For Os (hcp), the pressure is adjusted until the basal-plane Drude plasma energy comes to 8.083 eV, within 0.006 eV. The basal-plane Drude plasma energy is calculated with PBEsol in the unnamed plane-wave code. Runs are available only at 0, 1.5, 3, 4.5 and 6 GPa.

At 3 GPa, the first run gives 8.138 eV. This is above the target. A second run at 6 GPa is needed to see the trend. It gives 8.197 eV.

A straight line through the last two results meets the target near 0.2 GPa. The run at 0 GPa gives 8.079 eV. With 8.079 eV at 0 GPa, the search ends. It needed three runs.